Volume per atom across crystals that contain indium: finding a suitable candidate

The task is to find which of 9 crystals that contain indium has a volume per atom of 19.25 Å³, within 0.60 Å³. The volume per atom is computed with SevenNet-l3i5 in SevenNet 0.13.0, one candidate at a time.

The mean atomic mass is already known for every candidate and is listed below.

```
candidate   structure  mean atomic mass (u)
Nb3In           Pm-3n                    98
Sc2AlInN4        Pmm2                    36
YSc2AlInN5       Imm2                    39
GaInS3           C2/m                    56
Ti5In2CoN2     I4/mmm                    56
MgIn2N2          R-3m                    56
InTlTeSe         Ima2                   131
In2SbAs         P-6m2                   107
In2TeO2        I4/mmm                    78
```

In earlier results for crystals that contain indium, candidates with a higher mean atomic mass mostly showed a larger volume per atom. That trend guides the selection here.

Starting with YSc2AlInN5, we obtain 11.98 Å³. Too low. We move to a crystal with a higher mean atomic mass, namely In2TeO2 (78 u), which gives 17.36 Å³. According to a straight line through the two most recent results, the target corresponds to a mean atomic mass of about 92 u. The candidate closest to this value is Nb3In, with 98 u, and it produces 19.04 Å³. This crystal meets the target of 19.25 Å³ within the tolerance, so it is the one we were looking for, found after three runs.